The pressure at which the density of LaYAl2O6 (P4/mmm) reaches 6.5 g/cm³, within 0.1 g/cm³, is sought by calculations with MACE-MPA-0+D3(BJ) in MACE. Calculations are available for 0, 5, 10 and 20 GPa only.

At 0 GPa, the first run yields 6.0 g/cm³.

It is known that pressure raises the density. As the current value is too low, 5 GPa is run next and gives 6.1 g/cm³.

A linear estimate from the last two runs places the target at about 25.0 GPa, so the nearest available setting, 20 GPa, is used. It gives 6.5 g/cm³.

With this, the tolerance is satisfied. In total, three runs were made.